Effective electron mass as a selection criterion for crystals that contain selenium

An effective electron mass of 0.82 mₑ, within 0.01 mₑ, is the target of this search among 11 crystals that contain selenium. For each candidate, the effective electron mass is obtained from a separate r2SCAN calculation in the unnamed code.

The following table lists the band gap of every candidate, as known from earlier calculations.

| candidate | band gap (eV) |
|---|---|
| Mg2Cd2HgSe5 (C2) | 1.48 |
| SrAlGaSe4 (P4/nbm) | 2.29 |
| MgCd4Te4Se (R3m) | 1.03 |
| ZnCd8Hg3Se10S2 (P1) | 0.67 |
| SrSe (rock salt) | 2.67 |
| SrAgBiSe3 (P2_1/m) | 1.16 |
| ZrPbSeO2 (P4/mmm) | 1.34 |
| Zr2HfSnSe2O6 (Fmm2) | 1.72 |
| Li8Se3SO16 (P1) | 5.08 |
| NbAu3Se2S2 (Cmm2) | 0.67 |
| LiInSeS (I2_12_12_1) | 2.40 |

Earlier results for crystals that contain selenium show that those with a larger band gap mostly have a larger effective electron mass. This is used to guide the choice of candidates. For NbAu3Se2S2, the first candidate, the calculated effective electron mass is 0.23 mₑ. The last result falls short of the target. A candidate with a larger band gap is therefore calculated: Li8Se3SO16 (5.08 eV), which yields 0.83 mₑ. The search ends here, since this crystal reaches the target of 0.82 mₑ within the tolerance after two runs.